Which of 8 crystals of space group Pbcn that contain oxygen has a band gap of 7.64 eV, within 0.10 eV? The search answers this by calculating one candidate at a time with HSE06 in VASP 6.6.1. These calculations start from structures relaxed with PBEsol.

The candidates and their known mean atomic mass are listed below.

| candidate | mean atomic mass (u) |
|---|---|
| ZnTe2O5 | 50.1 |
| Al2O3 | 20.4 |
| ZnSe2O5 | 37.9 |
| SiO2 | 20.0 |
| HfO2 | 70.2 |
| ZrO2 | 41.1 |
| ZnS2O5 | 26.2 |
| TaAlO4 | 45.3 |

The choice of candidates is guided by earlier results. For crystals of space group Pbcn that contain oxygen, those with a higher mean atomic mass mostly have a smaller band gap. Candidate 1 is Al2O3, with a band gap of 7.28 eV. This result is too low. A crystal with a lower mean atomic mass is therefore next. This is SiO2, with a mean atomic mass of 20.0 u. It gives 7.68 eV. The tolerance is met. The search ends after two runs.